The task is to find the biaxial strain in the (001) plane at which Al2Ru (Fddd) has a mean nearest-neighbour distance of 2.566 Å, to within 0.001 Å. The calculations use r2SCAN in VASP. Our choice is restricted to -2, -1, 0, +1 and +2 %, because these are the only settings at which a run can be done.

At 0 %, the starting point, the result is 2.569 Å. The value is above the target, but one run does not show the direction. So we try +2 %, which gives 2.562 Å.

The linear estimate from the two latest results is about +0.9 %. The closest setting to that is +1 %, which gives 2.566 Å. Since this lies within the tolerance, we stop here.